## Screening point defects in crystals that contain tantalum for a chosen substitution energy

Among 14 point defects in crystals that contain tantalum, we look for a substitution energy of 1.269 eV within 0.300 eV. Candidates are run one after another, with r2SCAN+D3(BJ)-ATM in the unnamed code. Earlier calculations provide the following values of distance to the site's neighbours for the candidates.

\begin{tabular}{lrrr}
\hline
candidate & crystal structure & defect & mean distance to neighbours (Å) \\
\hline
TaSiC2 & P3m1 & As-doped, cell of 48 atoms & 2.23 \\
TaW2Mo2N5 & P3m1 & C-doped, cell of 40 atoms & 2.17 \\
YTaO4 & P2/c & Ca-doped, cell of 24 atoms & 2.42 \\
Mg2TaN3 & C2/m & Mo-doped, cell of 36 atoms & 2.11 \\
Ba2LaTaO6 & R-3 & N-doped, cell of 30 atoms & 2.07 \\
TaAs & I4\_1md & W-doped, cell of 36 atoms & 2.58 \\
LiTaO3 & R3c & Sb-doped, cell of 70 atoms & 1.98 \\
TiTaCN & R3m & Nb-doped, cell of 28 atoms & 2.22 \\
Ca2Ta2O7 & Fd-3m & S-doped, cell of 44 atoms & 2.33 \\
ScTaO4 & P2/c & Bi-doped, cell of 24 atoms & 2.10 \\
Ta4Ru3W & I4/mmm & Nb-doped, cell of 32 atoms & 2.76 \\
TaW2Si6 & C2/m & Hf-doped, cell of 45 atoms & 2.68 \\
HfTaC2 & R-3m & B-doped, cell of 28 atoms & 2.29 \\
Ta2O5 & C2/c & Ir-doped, cell of 28 atoms & 1.96 \\
\hline
\end{tabular}

In point defects in crystals that contain tantalum, a lower substitution energy mostly goes with a larger distance to the site's neighbours, according to earlier results. This guides the search. We start with Ir-doped Ta2O5, which gives 9.031 eV. Since the result is too high, the next candidate has a larger distance to the site's neighbours: Hf-doped TaW2Si6, at 2.68 Å, giving 0.438 eV. Fitting a straight line to the last two results points to about 2.61 Å in distance to the site's neighbours. Among those left, W-doped TaAs is nearest with 2.58 Å. Its result is 1.473 eV. The result meets the target of 1.269 eV, so this is our crystal.